Films that contain iron: screening by maximum atomic spin moment

The question here is which of the 14 films that contain iron comes to a maximum atomic spin moment of 2.72 μB, to within 0.06 μB. Calculations are done one candidate at a time, with LDA in Quantum ESPRESSO 7.5. Previous calculations supply the mean nearest-neighbour distance of each candidate, shown in the table that follows.

<table>
<tr><th>candidate</th><th>crystal structure</th><th>film</th><th>mean nearest-neighbour distance (Å)</th></tr>
<tr><td>Al2Fe4Ni3(10-10)</td><td>–</td><td>10 Å, Al at the surface</td><td>2.3493</td></tr>
<tr><td>FeNiB2(010)</td><td>Amm2</td><td>5.6 Å</td><td>1.8933</td></tr>
<tr><td>Fe2Co(010)</td><td>Cmmm</td><td>17.6 Å</td><td>2.3798</td></tr>
<tr><td>MnFe2Si(110)</td><td>Heusler</td><td>7.7 Å</td><td>2.3162</td></tr>
<tr><td>FeNi4(001)</td><td>Immm</td><td>6.1 Å</td><td>2.3511</td></tr>
<tr><td>FeCoNi(100)</td><td>Imm2</td><td>6.0 Å</td><td>2.3353</td></tr>
<tr><td>VAlFeCo(110)</td><td>F-43m</td><td>5.9 Å</td><td>2.3541</td></tr>
<tr><td>Fe2Ni(10-10)</td><td>–</td><td>10 Å, Fe at the surface</td><td>2.3115</td></tr>
<tr><td>MnFe2Ni(110)</td><td>P4/mmm</td><td>3.4 Å</td><td>2.3884</td></tr>
<tr><td>FeNi3(111)</td><td>Cu3Au type</td><td>8.0 Å</td><td>2.3880</td></tr>
<tr><td>FeB(001)</td><td>Pnma</td><td>5.9 Å</td><td>1.8721</td></tr>
<tr><td>Fe3CoNiPd(010)</td><td>Amm2</td><td>5.3 Å</td><td>2.4170</td></tr>
<tr><td>Fe2CoCu(110)</td><td>Pmmm</td><td>4.0 Å</td><td>2.3312</td></tr>
<tr><td>Fe2Au3(111)</td><td>–</td><td>12 Å, Fe at the surface</td><td>2.6643</td></tr>
</table>

The choice was guided by earlier results for films that contain iron: where the mean nearest-neighbour distance is larger, the maximum atomic spin moment is mostly larger as well. The first candidate is MnFe2Si(110), with a maximum atomic spin moment of 2.21 μB. To bring the value up, a candidate with a larger mean nearest-neighbour distance is needed. Fe3CoNiPd(010), whose mean nearest-neighbour distance is 2.4170 Å, gives 2.88 μB. Taking the last two results as points on a straight line places the target at a mean nearest-neighbour distance near 2.3929 Å. With 2.3884 Å, MnFe2Ni(110) is the nearest remaining candidate. It gives 2.79 μB. As the result exceeds the target, the next candidate has a smaller mean nearest-neighbour distance. Fe2Co(010) (2.3798 Å) yields 2.68 μB. This crystal meets the target within the tolerance, and the search finished after four runs.